A screen of crystals that contain aluminium for a chosen mean nearest-neighbour distance

The task was to find a crystal with a mean nearest-neighbour distance of 2.1396 Å, within 0.0300 Å, among 13 crystals that contain aluminium. Calculations used revTPSS in VASP 6.6.1, one crystal after another. Each candidate came with a known mean atomic mass, shown below.

| candidate | mean atomic mass (u) |
|---|---|
| Sc2AlN3 (I4/mmm) | 26 |
| TiTaAlMo (F-43m) | 88 |
| AlGaPN (P-6m2) | 35 |
| BaAl2SnO6 (I-42m) | 41 |
| AlIn2PN2 (I-4m2) | 53 |
| AlAgS2 (I-42d) | 50 |
| LaLuAl2O6 (P-3m1) | 46 |
| LaAl2Ge2 (P-3m1) | 68 |
| TiTaAl9Ni (Fmm2) | 44 |
| Y3AlInN5 (R3m) | 48 |
| GaAl3N4 (P-43m) | 26 |
| AlAgTe2 (I-42d) | 98 |
| Al3GaB2As6 (P31m) | 52 |

Among crystals that contain aluminium, a higher mean atomic mass had mostly gone with a larger mean nearest-neighbour distance in earlier results. We used this to choose. A first calculation on AlAgTe2 gave a mean nearest-neighbour distance of 2.6723 Å. The result was above the target. We chose AlIn2PN2, whose mean atomic mass was lower at 53 u. It gave 2.1378 Å. This was the crystal we were looking for. The search stopped.